At what pressure does the lattice parameter a of ScAlBi2O6 (P4/mmm) come to 3.933 Å, within 0.002 Å? This is settled by calculations with PBE in GPAW. No settings other than 0, 2, 4 and 6 GPa were accessible to the calculations.

A first calculation at 2 GPa gives 3.948 Å.

The value so far is too high. Since pressure usually shortens the lattice parameters, the next setting is 6 GPa, which gives 3.918 Å.

A linear estimate from the last two runs puts the target near 4.0 GPa. The closest setting available is 4 GPa, which gives 3.932 Å.

This is close enough to the target, and three runs suffice.